The goal is a volume per atom of 24.84 Å³ for CdS (wurtzite), with a tolerance of 0.02 Å³, and the setting we vary is the strain along [1-100] under uniaxial stress. Each run is a Stillinger-Weber calculation in LAMMPS. We can only run the calculation at a fixed set of settings, namely -2.25, -1.5, -0.75 and 0 %.

We start at -2.25 % and get 24.52 Å³. The value so far is too low. We know that stretching a crystal usually gives it more volume, so the next setting should lie on the side that corrects this. That points to -0.75 %, which gives 24.72 Å³. A linear estimate from the last two points puts the target near +0.15 %. So we go to 0 %, the closest available setting, and get 24.83 Å³. That is within the tolerance, so the search ends here, after three runs.

Putting it all together, this table shows each run in the sequence we did them.

```json
[
  {"strain (%)": -2.25, "volume per atom (Å³)": 24.52},
  {"strain (%)": -0.75, "volume per atom (Å³)": 24.72},
  {"strain (%)": 0, "volume per atom (Å³)": 24.83}
]
```